The question was at which biaxial strain in the (0001) plane the mean nearest-neighbour distance of WMoSe2S2 (P3m1) reached 2.4349 Å, within 0.0010 Å. It was answered with PET-OMat-S+D3(BJ) calculations in UPET 0.3.1. Runs were available for -2, -1, 0, +1 and +2 %, and only for these.

A first run was made at 0 %. It gave 2.4468 Å.

The value so far was too high. Because stretching a crystal usually moves its atoms apart, the next run used -1 %, which gave 2.4405 Å.

Taking a straight line through the previous two runs, the target lay at about -1.9 %. -2 % was the nearest setting available and gave 2.4345 Å.

This was within the tolerance, and the search ended after three runs.